# Screening crystals with the rock-salt structure for a target lattice parameter a

Which of these 12 crystals with the rock-salt structure has a lattice parameter a of 5.68 Å, within 0.10 Å? I calculated the lattice parameter a one candidate at a time with LAK in VASP.

The mean atomic mass is already known for each candidate:

\begin{tabular}{lr}
\hline
candidate & mean atomic mass (u) \\
\hline
VC & 31 \\
ZrO & 54 \\
ZrN & 53 \\
YP & 60 \\
NaCl & 29 \\
CsCl & 84 \\
YTe & 108 \\
CsF & 76 \\
TiC & 30 \\
SrTe & 108 \\
CsI & 130 \\
CsBr & 106 \\
\hline
\end{tabular}

Past results on crystals with the rock-salt structure point one way. A higher mean atomic mass usually comes with a larger lattice parameter a, and that helps decide what to try.

First candidate: CsF. Its lattice parameter a comes out at 6.01 Å.

Too high. Going to a lower mean atomic mass, I picked YP (60 u), which gives 5.73 Å.

That is the one. Finished after two runs.